Adjustment of pressure to set the density of HgCdTe2 (P3m1)

Calculations with PBEsol in GPAW 26.7.0 were used to find the pressure giving HgCdTe2 (P3m1) a density of 7.06 g/cm³, within 0.03 g/cm³. No runs were possible between or beyond the listed settings, which were 0, 1, 2 and 4 GPa.

The run at 0 GPa came first and gave 6.89 g/cm³. The next setting, 1 GPa, was chosen on the side indicated by the fact that pressure raises the density, as the value so far was too low. It gave 7.05 g/cm³. That met the target of 7.06 g/cm³ within the tolerance, so the search stopped.